Among 11 elemental crystals, one is sought whose product of resistivity and mean free path is 11.92 ×10⁻¹⁶ Ω m² within 0.70 ×10⁻¹⁶ Ω m². Calculations with PBE in ABINIT are run on one candidate after another.

Earlier calculations give the volume per atom for each candidate:

```
candidate  volume per atom (Å³)
K (bcc)                   73.86
Ca (fcc)                  42.12
Li (fcc)                  20.22
Mo (bcc)                  15.82
Ag (fcc)                  17.87
Ir (fcc)                  14.48
Al (fcc)                  16.47
Nb (bcc)                  18.16
K (fcc)                   73.88
Re (fcc)                  14.99
W (bcc)                   16.13
```

Earlier results for elemental crystals show that those with a larger volume per atom mostly have a larger product of resistivity and mean free path. We use this to choose the next candidate. The search opens with Li, whose product of resistivity and mean free path is 9.39 ×10⁻¹⁶ Ω m². The result is too low. We move to Ca, whose volume per atom is larger at 42.12 Å³, and get 11.98 ×10⁻¹⁶ Ω m². This is the one. No further candidates are needed.